Which of 8 crystals of space group R3 has a volume per atom of 23.906 Å³, within 0.400 Å³, is settled here by calculating the candidates one after another with PBEsol in VASP 6.6.1. Listed below is the mean atomic mass of each candidate, which is already known.

```
candidate,mean atomic mass (u)
Li2WSnO6,41.2
Sc3BiO6,44.0
Al4Co3Ni,42.9
ZnCdSi2S6,42.6
YScBi2O6,64.8
Ag6SbPS6,70.9
Pd4Bi4Te3Se,143.6
Cu2SiSnO6,37.0
```

The choice of the next candidate draws on earlier results for crystals of space group R3: there, a higher mean atomic mass mostly accompanies a larger volume per atom.

A first calculation for Ag6SbPS6 yields 20.823 Å³.

To bring the value up, the next candidate is Pd4Bi4Te3Se, whose mean atomic mass is higher at 143.6 u. The result is 23.919 Å³.

The tolerance is satisfied, which identifies this crystal as the one the search was looking for.